Calculations with PET-OMAD-S in UPET serve to establish the biaxial strain in the (0001) plane at which Ga2InP3 (P3m1) attains a density of 4.304 g/cm³, within 0.005 g/cm³. The available runs are restricted to the settings 0, +0.5, +1 and +1.5 %.

The search starts at 0 %, where the result is 4.397 g/cm³. As the current value is too high and stretching a crystal usually lowers its density, the search moves to +1 %. The result there is 4.333 g/cm³.

Drawing a straight line through the two most recent results gives about +1.45 % for the target. The run at +1.5 %, the nearest available setting, gives 4.302 g/cm³. The value is within the tolerance of the target, so the search stops here, after three runs in total.